A target minimum direct gap among films that contain hafnium

The task is to find, among 14 films that contain hafnium, a crystal whose minimum direct gap is 3.04 eV to within 0.10 eV. I run PBEsol calculations in the unnamed plane-wave code for one candidate after another.

For each candidate, the mean nearest-neighbour distance is known from earlier calculations and is given here.

| candidate | crystal structure | film | mean nearest-neighbour distance (Å) |
|---|---|---|---|
| BaHfAs2(11-20) | R-3m | 4.0 Å | 2.7416 |
| HfSiO4(110) | I4_1/amd | 11.6 Å | 1.7155 |
| ZrHfC2(10-10) | R-3m | 3.8 Å | 2.1607 |
| HfNF(110) | half-Heusler | 12.7 Å | 2.1520 |
| Hf2Ti2SeO7(100) | – | 12 Å, Se at the surface | 1.9543 |
| HfCu2Se3(110) | C2/m | 3.7 Å | 2.3462 |
| KLaHf2O6(100) | I-42m | 8.5 Å | 2.1149 |
| Na2HfZnO4(010) | C2/m | 7.8 Å | 2.0724 |
| ThHfAg2P2O2(100) | – | 8 Å, Hf at the surface | 2.3199 |
| HfGeO4(101) | I4_1/a | 13.2 Å | 1.8254 |
| Hf2CN4(11-20) | P-3m1 | 3.5 Å | 1.6622 |
| HfSiC2(11-20) | – | 10 Å, Hf at the surface | 1.9261 |
| HfTiO4(001) | C2/m | 7.2 Å | 1.9163 |
| HfTiSe4(010) | Pc | 12.9 Å | 2.5579 |

Within films that contain hafnium, the earlier data show that a larger mean nearest-neighbour distance usually means a smaller minimum direct gap. This guides which crystal I look at next. For BaHfAs2(11-20), the first crystal I calculate, the result is 0.94 eV. The result lies below the target. Next I take ThHfAg2P2O2(100), with a smaller mean nearest-neighbour distance of 2.3199 Å, and obtain 0.35 eV. The rule of thumb fails for ThHfAg2P2O2(100): its result lies further from the target. So the mean nearest-neighbour distance is only part of the picture, and I keep searching. To bring the value up, I go to a crystal with a smaller mean nearest-neighbour distance: HfSiO4(110) (1.7155 Å). It gives 4.58 eV. Fitting a straight line through the two latest results, I estimate a mean nearest-neighbour distance of about 1.9355 Å. No remaining crystal is closer than HfSiC2(11-20), with 1.9261 Å, which gives 0.96 eV. If I draw a straight line through the last two results, the target falls at a mean nearest-neighbour distance of about 1.8051 Å. The closest remaining candidate is HfGeO4(101), at 1.8254 Å, and it yields 3.50 eV. The linear estimate from the last two results is a mean nearest-neighbour distance of about 1.8436 Å. Among the remaining crystals, HfTiO4(001) with 1.9163 Å is nearest, and its result is 3.07 eV. This crystal meets the requirement, so no further candidates need to be checked.